**Screening sheets that contain germanium for a target minimum direct gap**

Using r2SCAN+rVV10 in VASP 6.6.1, we calculate the minimum direct gap of one candidate after another from 11 sheets that contain germanium until one comes within 0.030 eV of 0.568 eV. The following table shows the mean nearest-neighbour distance of the candidates, as found in earlier calculations.

```
candidate                                form  mean nearest-neighbour distance (Å)
GeBi2Se4                         single layer                               2.8142
GeSnSb4Te8                           2 layers                               3.0008
GeSn2Se3S3                       single layer                               2.5423
ScGe2SbS5                        single layer                               2.6269
Ge2BiSbSe5   turned 180°, Se over a deeper Se                               2.8036
GeSnSeS                              2 layers                               2.5180
ScGeBiTe4                        single layer                               2.9537
Ge5Sn3Se4S4                      single layer                               2.4974
GeSb2Te4                         single layer                               2.9632
GeS                                  2 layers                               2.4165
Ge2BiSb3Te8                      single layer                               2.9512
```

The choice is guided by earlier results for sheets that contain germanium, in which those with a larger mean nearest-neighbour distance mostly have a smaller minimum direct gap.

First, GeBi2Se4 is calculated, giving 0.628 eV.

As the result lies above the target, the next choice is ScGeBiTe4, with a larger mean nearest-neighbour distance of 2.9537 Å. It gives 1.046 eV.

Here the rule of thumb fails, as ScGeBiTe4 is further from the target. Since mean nearest-neighbour distance is not all that counts, we proceed with the search. As the result lies above the target, the next choice is GeSnSb4Te8, with a larger mean nearest-neighbour distance of 3.0008 Å. It gives 0.549 eV.

So GeSnSb4Te8 is the crystal sought, with a value of 0.549 eV against 0.568 eV, found after three runs in all.